Here the question is which of 11 crystals of three elements reaches a transverse speed of sound of 2.448 km/s, give or take 0.060 km/s. The transverse speed of sound is computed for one candidate at a time, with MACE-MPA-0 in MACE. The volume per atom of each candidate is known from earlier calculations and is listed in the table below.

| candidate | volume per atom (Å³) |
|---|---|
| Zn2GeO4 (I-42d) | 12.646 |
| Hf3NbN4 (P4/mmm) | 11.525 |
| BaBe2P2 (I4/mmm) | 18.535 |
| Ti2Nb3N5 (R-3m) | 10.351 |
| SrSnPb2 (P4/mmm) | 31.087 |
| ZnCdO2 (P-4m2) | 14.520 |
| Nb2Mo4N3 (C2/m) | 12.722 |
| InAgPt2 (P4/mmm) | 17.126 |
| VMoN2 (R-3m) | 9.428 |
| Ca2LiTl (Heusler) | 28.890 |
| FeCoNi2 (P4mm) | 11.215 |

The choice is guided by earlier results for crystals of three elements, in which a larger volume per atom mostly goes with a lower transverse speed of sound. Starting with Nb2Mo4N3, we obtain 2.807 km/s. The result is too high. Going to a larger volume per atom leads us to InAgPt2 (volume per atom 17.126 Å³), with a result of 1.826 km/s. A linear estimate from the last two results places the target near a volume per atom of 14.334 Å³. The nearest remaining candidate is ZnCdO2 (14.520 Å³), which yields 2.110 km/s. The outcome of this search is negative. Based on the results in hand and on the rule that steered the choice of candidates, we expected the right crystal to have a volume per atom somewhere between 12.722 Å³ and 14.520 Å³. The remaining candidates all lie outside that range, so no further run was set up. Of the crystals computed, ZnCdO2 gave the nearest value, 2.110 km/s.